Finding a target mean nearest-neighbour distance among crystals of three elements

Using r2SCAN in GPAW, we calculate the mean nearest-neighbour distance of 15 crystals of three elements one by one until a value of 2.4714 Å, within 0.0300 Å, is found. For every candidate we already know the mean atomic mass, as given in the following table.

| candidate | structure | mean atomic mass (u) |
|---|---|---|
| ZrVC2 | P4/mmm | 41.55 |
| LuTaN2 | P6_3/mmc | 95.98 |
| NaHg2Bi | Heusler | 158.29 |
| LiGaSe2 | I-42d | 58.65 |
| Al2Cu5Pt | R-3m | 70.85 |
| PbZrO3 | Pnma | 69.28 |
| GaAlN2 | P3m1 | 31.18 |
| Al2GaBi3 | Imm2 | 125.10 |
| Hf2TiO6 | P-3m1 | 55.65 |
| SnPb3Se4 | Pmm2 | 132.02 |
| Nb6AlGa | Pm-3 | 81.77 |
| HfAu2Sn | Heusler | 172.78 |
| Nb3Ru4Mo | Pmmm | 97.37 |
| TaTl3O4 | I-43m | 107.26 |
| Mg3InAg4 | R-3m | 77.40 |

To guide the choice, we rely on earlier results for crystals of three elements: in these, a higher mean atomic mass is mostly found together with a larger mean nearest-neighbour distance.

1. The search opens with PbZrO3, which gives 2.1878 Å.
2. This is too low, so the next candidate should have a higher mean atomic mass. We take Nb3Ru4Mo, with a mean atomic mass of 97.37 u, and obtain 2.7041 Å.
3. Drawing a straight line through the last two results, we expect the target near a mean atomic mass of 84.71 u. The closest remaining candidate is Nb6AlGa (81.77 u), which yields 2.6314 Å.
4. We are above the target, so a crystal with a lower mean atomic mass comes next. For Al2Cu5Pt, with 70.85 u, the value is 2.4817 Å.

With this value inside the tolerance, the search is complete after four runs, and this crystal is the one sought.